**A target band gap among crystals of four elements**

Which of 10 crystals of four elements has a band gap of 5.142 eV, within 0.200 eV? The band gap is calculated for one candidate at a time, with HSE06@PBE in GPAW. The calculations used structures relaxed beforehand with PBE.

The table lists the candidates with their known mean atomic mass.

| candidate | structure | mean atomic mass (u) |
|---|---|---|
| Y2ZrHgO6 | P2_1/c | 56.6 |
| HfAl2PbO6 | Imm2 | 53.6 |
| LaAl2BiO6 | P4/nbm | 49.8 |
| SrCaTeS | R3m | 71.8 |
| MgZnGeO4 | I2_12_12_1 | 32.3 |
| Cd2BiAsS6 | P-31c | 70.1 |
| MgZn2HgS4 | P3m1 | 60.5 |
| Zn6Te2SeS3 | P3m1 | 68.6 |
| Li2TaPO6 | R-3 | 32.2 |
| HfSiN2O | Cm | 50.1 |

The search was guided by earlier results for crystals of four elements. In these, the band gap is mostly smaller where the mean atomic mass is higher.

1. The search begins with LaAl2BiO6, which gives 4.162 eV.
2. This lies below the target. A lower mean atomic mass is needed. MgZnGeO4 has 32.3 u and gives 4.237 eV.
3. The result is too low. The next crystal, Li2TaPO6, has a lower mean atomic mass of 32.2 u. It yields 5.414 eV.

Of the values computed in three runs, the one for Li2TaPO6 (5.414 eV) came closest. By those results and the search rule, the wanted crystal should have a mean atomic mass between 32.2 u and 32.3 u. No untried candidate falls there, so the search ends without a result.